## Screening crystals that contain strontium for a target formation energy

The goal is a crystal with a formation energy of −3.029 eV/atom, within 0.060 eV/atom, from a pool of 11 crystals that contain strontium. Calculations with r2SCAN+rVV10, run in the unnamed code, check the candidates one by one.

Earlier calculations supply one number per candidate, the volume per atom:

| candidate | volume per atom (Å³) |
|---|---|
| SrMnTeO6 (P312) | 13.290 |
| SrMgNb2Pb2O9 (P-3m1) | 12.883 |
| SrSb2O6 (P-31m) | 14.349 |
| Sr2ZrTiO6 (I4/m) | 12.797 |
| SrYFe2O5 (P4/mmm) | 12.078 |
| Sr3Nb2ZnO9 (P-3m1) | 12.825 |
| Sr2NbBiO6 (Amm2) | 22.416 |
| Sr4MnCuO6 (C2/m) | 14.431 |
| BaSrZrSnO6 (F-43m) | 14.021 |
| SrTiO3 (P4mm) | 11.848 |
| SrTiAl2O6 (P4/mmm) | 9.735 |

Earlier results for crystals that contain strontium show that those with a larger volume per atom mostly have a higher formation energy. This guides the choice of the next candidate.

The first candidate is SrMgNb2Pb2O9, with a formation energy of −2.658 eV/atom. The result lies above the target. We move to a crystal with a smaller volume per atom, SrTiO3 (11.848 Å³), and get −3.532 eV/atom. A straight-line estimate from the last two runs calls for a volume per atom of around 12.444 Å³. Next comes Sr2ZrTiO6, the nearest remaining candidate at 12.797 Å³, which gives −3.582 eV/atom. With Sr2ZrTiO6, the result drifts away from the target instead of toward it, so factors besides volume per atom play a part. The search moves on. Since the result is too low, the search turns to Sr3Nb2ZnO9, whose volume per atom is larger at 12.825 Å³. Its result is −3.063 eV/atom. This is the crystal the search was looking for, found after four runs.